Search for the share of As replaced by Bi that gives LiMgAs (half-Heusler) the wanted shear modulus

Calculations with PET-OMAD-S (UPET) were used to establish which share of As replaced by Bi brings the shear modulus of LiMgAs (half-Heusler) to 34 GPa, with a tolerance of 1 GPa. At 0, 25, 50, 75 and 100 %, and at no other setting, runs could be performed.

The first run, at 25 %, gives 30 GPa. Because the value is too low and one point alone gives no direction, the next run is placed at 0 %. It yields 34 GPa. Since this is within the tolerance, no further runs are needed, and the search is complete after two runs.